For WN (WC type), where does the maximum zone-centre phonon frequency without LO shift hit 448 cm⁻¹, to within 2 cm⁻¹, as we vary the biaxial strain in the (0001) plane? We find out with PBE in VASP. We're limited here, because the only settings available for a run are 0, +1, +2 and +3 %.

The first run is at 0 %, and it comes out at 458 cm⁻¹.

The first run lay at the limit of the available settings, and its value is too high. Of the settings left, +1 % is taken next. The result is 451 cm⁻¹.

Since the last step went the right way without reaching the target, +3 % is next, and it gives 433 cm⁻¹.

The target is somewhere between +1 % and +3 %. We pick +2 %, which lies between them, and that gives 443 cm⁻¹.

No available setting reaches the target. Between +1 % and +2 %, which are neighbours, the results straddle 448 cm⁻¹ without either landing within the tolerance. The closer result belongs to +1 %, at 451 cm⁻¹, and if we draw a straight line between the two points, the target falls at about +1.4 %.

If you want the whole sequence at a glance, every run so far is in the table below, in the order it was made.

```
strain (%)  max. phonon at Γ, no LO shift (cm⁻¹)
0                                            458
1                                            451
3                                            433
2                                            443
```